The question addressed here is which share of In replaced by Al gives GaIn3N4 (Cm) a mean nearest-neighbour distance of 1.9649 Å, to within 0.0100 Å. Runs are carried out with PBE in the unnamed plane-wave code. It should be borne in mind that the workflow permits runs at 0, 33.3, 66.7 and 100 % alone.

The search begins at 0 %, where the value is 2.0741 Å. The first run was made at one end of the range of settings, and its value came out too high. Only settings on one side of it therefore remain, so 33.3 % was run next, giving 1.9930 Å. Continuing in the same direction, since the last step did not go far enough, a run at 66.7 % gives 1.9440 Å. Linear interpolation between the results for 33.3 % and 66.7 % reaches the target of 1.9649 Å at about 52 %, which is not an available setting. Neither neighbour lies within tolerance, and the nearer result is that of 66.7 %, at 1.9440 Å.